We search among 14 crystals of space group Pmmm for one with a density of 15.012 g/cm³ within 0.300 g/cm³, computing one candidate after the other with PBEsol in VASP.

The mean atomic mass is known beforehand for every candidate, as the table shows.

```
candidate,mean atomic mass (u)
Nb4AlGa3,76.0
Ti2VWO8,38.2
Mn4AlGa3,57.0
Co2PdRuSi8,45.8
V3RuO8,31.8
AlNi2Cu2IrMo2,81.9
MnFeNiPt,91.1
Y3Sc4GaN8,39.3
Zn6Ni5Au,73.6
NbCoCuAg,80.8
Mn2FePt3,125.2
CsKCa2P2,52.4
HfPtSi2,107.4
CoCuPdPt,106.0
```

Earlier results for crystals of space group Pmmm show that those with a higher mean atomic mass mostly have a higher density. We use this to guide the choice.

1. We start with Mn4AlGa3, which gives 7.414 g/cm³.
2. Since the value is too low, we choose Mn2FePt3, with a higher mean atomic mass of 125.2 u, and obtain 14.885 g/cm³.

With this the target 15.012 g/cm³ is reached, and this crystal is our answer. The search uses two runs.